### Crystals that contain gallium: looking for a chosen minimum direct gap

I look for a minimum direct gap of 2.9 eV, within 0.1 eV, among 9 crystals that contain gallium. The calculations are done with PBE in VASP, one crystal at a time. Earlier calculations give me the mean nearest-neighbour distance for each candidate, as follows.

| candidate | structure | mean nearest-neighbour distance (Å) |
|---|---|---|
| LuGaO3 | R32 | 2.072 |
| Al2Ga3Sb5 | I-4m2 | 2.694 |
| Ga2O3 | Ia-3 | 1.969 |
| GaInS3 | R32 | 2.508 |
| Al2Ga2GeO8 | C2/m | 1.825 |
| ScGa6InN8 | P-42m | 2.003 |
| GaAgTe2 | I-42d | 2.711 |
| Y3GaIn2N6 | P4mm | 2.248 |
| Ga2Cd3SnO8 | Cm | 2.052 |

Earlier results tell me that, for crystals that contain gallium, the minimum direct gap mostly goes down when the mean nearest-neighbour distance goes up. This guides which candidate I try next. I start with GaInS3, whose minimum direct gap comes out at 0.4 eV. The result is too low. The next candidate should have a smaller mean nearest-neighbour distance, so I take Ga2O3, with 1.969 Å, and obtain 2.3 eV. Too low, then. I move to Al2Ga2GeO8, whose mean nearest-neighbour distance is smaller at 1.825 Å, and get 2.8 eV. That meets the target 2.9 eV within the tolerance, so the search ends with this crystal.